Calculations with PBE in VASP 6.6.1 were used to determine at which strain along [001] under uniaxial stress the Fermi velocity of TiAl3 (I4/mmm) came to 4.51 ×10⁵ m/s, within 0.02 ×10⁵ m/s. Runs could be performed only at -0.8, 0, +0.8 and +1.6 %.

At +0.8 %, the first run gave 4.68 ×10⁵ m/s.

The value was too high. Since one run alone did not show which way to go, a second run followed at -0.8 %, giving 4.47 ×10⁵ m/s.

Because the target was enclosed by the results at -0.8 % and +0.8 %, the next run was made in between, at 0 %, giving 4.58 ×10⁵ m/s.

Although the target of 4.51 ×10⁵ m/s fell between the results for the neighbouring settings -0.8 % and 0 %, both missed it by more than the tolerance. The best of them was -0.8 %, which gave 4.47 ×10⁵ m/s. A linear estimate put the target at about -0.51 %.

The table below collects every run from this section, in the order in which they were performed.

| strain (%) | mean Fermi velocity (×10⁵ m/s) |
|---|---|
| 0.8 | 4.68 |
| -0.8 | 4.47 |
| 0 | 4.58 |